This memo records a search among 11 crystals that contain zinc for a maximum atomic spin moment of 2.21 μB within 0.06 μB, calculating one candidate at a time with LDA in the unnamed plane-wave code. Mean nearest-neighbour distance for each candidate, from earlier calculations:

```
candidate   structure  mean nearest-neighbour distance (Å)
Mn6ZnGeC2      P4/mmm                                2.007
ZnFeTe2           R3m                                2.525
MnZnTe2           R3m                                2.615
ZnFe2Co4Si     P4/mmm                                2.375
Mn3ZnS4         Pm-3m                                2.435
MnZn6O8         Fm-3m                                1.996
MnZn3S4         Pm-3m                                2.478
MnZnNiRh         Pmmm                                2.498
ZnFeCo2       Heusler                                2.399
ZnFe2Co4Si     P4/nmm                                2.363
Sr3ZnFe2O6     P4/mmm                                2.071
```

Within crystals that contain zinc, earlier results link a larger mean nearest-neighbour distance to a larger maximum atomic spin moment in most cases. The selection relies on this.

The search starts with MnZnNiRh, which gives 3.29 μB.

The result is above the target, so the next candidate has a smaller mean nearest-neighbour distance: Sr3ZnFe2O6, at 2.071 Å. It gives 2.22 μB.

This crystal satisfies the requirement, so no further candidates are checked. Total: two runs.